## Screening crystals that contain oxygen for a given bulk modulus

I went looking among 12 crystals that contain oxygen for one with a bulk modulus of 30 GPa (tolerance 6 GPa), running VASP with PBEsol on one candidate after another. For each candidate, the formation energy is known from calculations done before:

\begin{tabular}{lrr}
\hline
candidate & structure & formation energy (eV/atom) \\
\hline
Mg3ZnS2O2 & Cmmm & -1.535 \\
MgZnSn2O6 & R3 & -1.910 \\
Sr6ZrO8 & Fm-3m & -3.012 \\
Sr6SnPbO2 & Fm-3m & -1.562 \\
Ba2SbPO6 & Fm-3m & -2.232 \\
Lu2VPO8 & I-4m2 & -3.079 \\
ScAlO3 & R-3 & -3.290 \\
AgNO3 & R3c & -0.346 \\
ScAl3O6 & R3 & -3.228 \\
MgBi2O6 & P-42\_1m & -1.253 \\
HfVSn2O8 & Immm & -2.355 \\
Cd2GeO4 & I-42d & -1.402 \\
\hline
\end{tabular}

Earlier results for crystals that contain oxygen show that those with a higher formation energy mostly have a lower bulk modulus, so I used that to guide my choice. For Sr6ZrO8, my first calculation, I got 93 GPa. Too high. Next I took MgZnSn2O6, whose formation energy is higher (-1.910 eV/atom), and got 157 GPa. MgZnSn2O6 went the wrong way, contrary to what I expected from its formation energy. So formation energy is only part of the picture, and I continued. To bring the value down, we need a higher formation energy. AgNO3 has -0.346 eV/atom and gives 29 GPa. That makes this the crystal I was after, matching 30 GPa closely enough.